Finding the pressure that gives ScGaN2 (P4/mmm) a chosen volume per atom

This section searches for the pressure that brings the volume per atom of ScGaN2 (P4/mmm) to 10.521 Å³, to within 0.030 Å³, using PBE calculations in VASP. Runs are possible at 0, 3, 6 and 12 GPa, and not at any setting in between.

At 0 GPa, the first run yields 10.833 Å³. It is known that pressure lowers the volume per atom. As the value obtained so far is too high, the search moves to 3 GPa, and the result there is 10.670 Å³.

Following a straight line through the last two runs, the target lies near 5.7 GPa. The next run uses 6 GPa, the nearest setting, and gives 10.518 Å³. The result lies within the tolerance, and the search stops here.